The search covers 10 crystals of three elements. Target: a maximum zone-centre phonon frequency without LO shift of 386.01 cm⁻¹, tolerance 20.00 cm⁻¹. Each candidate is calculated separately with PET-OMat-S in UPET. Bulk modulus for each candidate, from earlier calculations:

\begin{tabular}{lr}
\hline
candidate & bulk modulus (GPa) \\
\hline
HfMoN (Pm) & 223.3 \\
AlWC2 (P-6m2) & 223.3 \\
GaAlN2 (P-4m2) & 180.2 \\
In2NiAu (P2/m) & 87.2 \\
Fe3CoPt3 (Cm) & 152.1 \\
TiCr3O6 (R3) & 165.5 \\
TiNi4Mo (C2/m) & 196.1 \\
Al3Ni2Ag (P2/m) & 127.6 \\
TiVSi2 (Cmmm) & 145.3 \\
GaInN2 (R-3m) & 173.0 \\
\hline
\end{tabular}

Guide for crystals of three elements: a higher bulk modulus mostly means a higher maximum zone-centre phonon frequency without LO shift, according to earlier results. The search starts with Al3Ni2Ag, which gives 335.06 cm⁻¹. The last value is too low. Moving to a higher bulk modulus, the next candidate is TiVSi2, with 145.3 GPa. It gives 391.18 cm⁻¹. This is the crystal sought, and the search ends.